We want the biaxial strain in the (100) plane at which GeSnO4 (P2/c) has a maximum zone-centre phonon frequency without LO shift of 778.0 cm⁻¹, give or take 2.0 cm⁻¹. I used PBEsol in the unnamed plane-wave code to find it. The settings available to me are -3.6, -2.4, -1.2 and 0 %, and nothing in between.

The first run, at 0 %, gives 756.4 cm⁻¹. My first run sat at the very end of the available settings. Its value came out too low. So the search can only move in one direction. I ran -1.2 % next. The result is 768.1 cm⁻¹. A linear estimate through the last two runs points to about -2.2 %. -2.4 % is the nearest setting available, and it gives 779.3 cm⁻¹. At -2.4 % I get 779.3 cm⁻¹, which is within tolerance. That ends the search after three runs.